The question here is the shear strain between [1-100] and [11-20] at which the mean nearest-neighbour distance of CrN (WC type) comes to 2.0295 Å, within 0.0007 Å. It is answered by calculations with LAK in VASP. Calculations can be done at 0, +1.12, +2.25 and +3.38 % and at no other setting.

The first value, obtained at +2.25 %, is 2.0196 Å. The value is too low. Since a single run does not show the direction, a second one follows at +3.38 % and gives 2.0146 Å.

A straight line through the last two runs reaches the target at about 0.0 %. The nearest setting available is 0 %, which gives 2.0296 Å. This agrees with 2.0295 Å to within the tolerance, and the search is complete.